# The strain along [0001] under uniaxial stress at which GaInS2 (P-6m2) reaches the wanted band gap

You wanted to know what strain along [0001] under uniaxial stress brings the band gap of GaInS2 (P-6m2) to 0.885 eV, give or take 0.020 eV. I ran PBE+D3(BJ) calculations in GPAW to find out. I should mention that I'm limited to -3.6, -2.4, -1.2 and 0 %, and runs at any other setting aren't possible.

At 0 %, the starting point, the result was 1.011 eV. The first run used a setting at one end of the range, and its result was too high. That leaves only the settings on one side, so I tried -1.2 % next, which gave 0.926 eV. The change was in the right direction, only too small. The next run, further on at -3.6 %, gave 0.750 eV. With the target somewhere between the values at -3.6 % and -1.2 %, the obvious next step was a run at -2.4 %. It came out at 0.840 eV. None of the available settings gets within the tolerance. The target of 0.885 eV sits between the results for -2.4 % and -1.2 %, adjacent settings, and the better of them is -1.2 % with 0.926 eV. A linear interpolation suggests the target would be reached at about -1.8 %.

All the runs are set out below in chronological order.

```
strain (%),band gap (eV)
0,1.011
-1.2,0.926
-3.6,0.750
-2.4,0.840
```